The aim of this numerical experiment is to find the strain along [1-100] under uniaxial stress at which the volume per atom of NiO2 (CdI2 type) reaches 9.52 Å³, within 0.01 Å³, using r2SCAN+rVV10 calculations in VASP. Runs are available at -1.6, -0.8, 0, +0.8 and +1.6 % and at no other setting.

We begin at +0.8 %, where the calculation yields 9.60 Å³. As the current result is too high and stretching a crystal usually gives it more volume, the search continues on the side this indicates, with −0.8 %. That run gives 9.55 Å³.

Drawing a straight line through the two most recent results, we estimate that the target is reached near −1.76 %. We therefore run at −1.6 %, the closest available setting, and obtain 9.52 Å³. Since this falls inside the tolerance, the search ends, after three runs in total.